Calculations with PBEsol in VASP are carried out at several values of the biaxial strain in the (001) plane until the strain normal to the plane of ZrHf4N5 (I4/mmm) lies within 0.080 % of -0.428 %. The settings open to calculation are restricted to -2, -1, +1 and +2 %.

Starting at -1 %, one obtains 0.393 %.

The last value was too high, and a crystal that is stretched in a plane usually gets thinner across it. Accordingly, +1 % is tried next and yields -0.422 %. This falls within the tolerance of the target, so the search ends.